### Finding the right biaxial strain in the (0001) plane for a chosen volume per atom in SiC (P3m1)

We want the biaxial strain in the (0001) plane at which SiC (P3m1) has a volume per atom of 11.07 Å³, to within 0.03 Å³, and we find it with PET-OMat-S calculations in UPET 0.3.1. Only -1.5, -0.75, 0, +0.75 and +1.5 % are available as settings for the runs.

The first run, at +1.5 %, gives 11.19 Å³. The value so far is too high. Since stretching a crystal usually gives it more volume, the next setting to try is +0.75 %, which gives 11.05 Å³. This is close enough to the target of 11.07 Å³, and the search stops. To hit 11.07 Å³ exactly, interpolation between the runs points to roughly +0.857 %.